This section shows how the strain along [010] under uniaxial stress needed for a transverse strain of 0.37 % in Nb2W2As3P5 (Cm) can be found by calculation. We accept a deviation of 0.04 % and use PBEsol in VASP. In the present case, a calculation can be run at -2, -1, +1 and +2 % only.

The first run, at -1 %, gives 0.19 %. Our result is too low, and we use what is known to decide the next step. As a crystal that is stretched in one direction usually shrinks across it, the appropriate setting is -2 %. With it we obtain 0.39 %. This is within the tolerance of the target, so the search ends here after two runs. Interpolation between the runs places the exact value of 0.37 % at about -1.90 %.